MgZnO2 (C2/m): setting the volume per atom by changing the pressure

The target is a volume per atom of 9.306 Å³ for MgZnO2 (C2/m), with a tolerance of 0.020 Å³. The pressure is varied, and each setting is calculated with r2SCAN+D3(BJ)-ATM in the unnamed code. Only the values 0, 2.5, 5, 7.5 and 10 GPa can be sampled in the calculations.

We start at 0 GPa. The result is 9.434 Å³. The value so far is too high. We know that pressure lowers the volume per atom. The next run therefore used 5 GPa. It gave 9.193 Å³. A straight line through the last two runs reaches the target at about 2.7 GPa. The nearest available setting is 2.5 GPa, which gives 9.309 Å³. This meets the target of 9.306 Å³ within the tolerance. The search ends.